Finding the pressure that gives AlGa2AsN4 (P-4m2) the wanted lattice parameter a

The question is at which pressure the lattice parameter a of AlGa2AsN4 (P-4m2) reaches 3.25 Å, within 0.01 Å. We answer it with PBE calculations in SIESTA. We can only run the calculation at a fixed set of settings, namely 0, 3, 6, 9 and 12 GPa.

Starting at 12 GPa, the result is 3.18 Å.

The current value is too low. It is known that pressure usually shortens the lattice parameters. Following that, the next setting is 9 GPa, with a result of 3.20 Å.

That went the right way without reaching the target. Going further, to 6 GPa, gives 3.22 Å.

We're closer but still short of the target, so we go on to 3 GPa. That gives 3.25 Å.

This result is within the tolerance, which ends the search.